# Search for the biaxial strain in the (0001) plane at which MgBr2 (CdI2 type) reaches a set in-plane stress

Aim: the biaxial strain in the (0001) plane that brings the in-plane stress of MgBr2 (CdI2 type) to 0.40 GPa, within 0.07 GPa. Method: PBE+D3(BJ) in VASP 6.6.1. My calculations are restricted to the settings -1, -0.5, +0.5 and +1 %, so I cannot evaluate any value in between.

Run 1 is at +1 %. It gives 0.70 GPa.

So far the value is too high. It is known that more stretching needs more tensile stress. I therefore choose +0.5 % as the next setting and obtain 0.36 GPa. That meets the target of 0.40 GPa within the tolerance, and the search ends after two runs.